Which biaxial strain in the (11-20) plane gives Zr2CS (P6_3/mmc) a density of 6.061 g/cm³, within 0.010 g/cm³? Each run is a PET-OMAD-S calculation in UPET 0.3.1. Runs are limited to -1.2, 0, +1.2 and +2.4 %.

The first run, at 0 %, gives 6.258 g/cm³.
The value so far is too high. Since stretching a crystal usually lowers its density, the next setting is +1.2 %, which gives 6.162 g/cm³.
On a straight line through the last two runs, the target falls at about +2.5 %. The run at +2.4 %, closest to that, gives 6.064 g/cm³.
That lies close enough to the target of 6.061 g/cm³, and the search stops here after three runs.